The aim is to find, among 13 crystals of space group Pm, one with a shear modulus of 110.4 GPa ± 4.0 GPa. Candidates are calculated one by one with PET-OMat-S in UPET. For each candidate, the volume per atom from earlier calculations is shown in the table.

| candidate | volume per atom (Å³) |
|---|---|
| FeNi2OsB4 | 8.553 |
| Zr2HfNbW4Si8 | 15.594 |
| HfNiRu2Si4 | 14.545 |
| Ti2Al2Cu3Ag | 14.710 |
| Ir4SiGe3 | 15.677 |
| NiPtGe | 14.372 |
| Hf4Nb2C3N3 | 11.813 |
| LaYCo4Au4As4 | 17.581 |
| Ga4TeSeS2 | 27.073 |
| HfCoIr2Si4 | 14.626 |
| Zn2Cd2Te2SeS | 28.709 |
| HfW3Si3Ge | 15.344 |
| Al6As5P | 23.074 |

The choice is guided by earlier results for crystals of space group Pm. In these, the shear modulus is mostly lower where the volume per atom is larger.

1. A first calculation on LaYCo4Au4As4 gives 24.2 GPa.
2. Too low. Next is FeNi2OsB4, whose volume per atom is smaller at 8.553 Å³. The result is 110.2 GPa.

This is the crystal sought. The search ends after two runs.